Which biaxial strain in the (0001) plane brings the strain normal to the plane of MgZnO2 (R3m) to −1.8 %, give or take 0.2 %? The calculations below, done with PET-OMAD-S in UPET, settle it. The available runs are at -2.4, -1.2, +1.2 and +2.4 %, and computing at any other setting was not possible.

A first run at −1.2 % yields 1.0 %. So far the result is too high, and a crystal that is stretched in a plane usually gets thinner across it. That points to +2.4 %, and running it gave −1.8 %. That matches −1.8 % within tolerance, so the search is done.